This entry records a search for the strain along [11-20] under uniaxial stress at which TiReGe (P-62m) attains a mean nearest-neighbour distance of 2.5596 Å to within 0.0005 Å, using PBE in VASP 6.6.1. Calculations for this entry are available only at -1, 0, +1 and +2 %.

Starting at 0 %, the calculation gives 2.5659 Å. So far the result is too high. It is known that stretching a crystal usually moves its atoms apart, so -1 % is the natural next step, and it gives 2.5598 Å. The result lies within the allowed deviation from the target, so the search ends after two runs.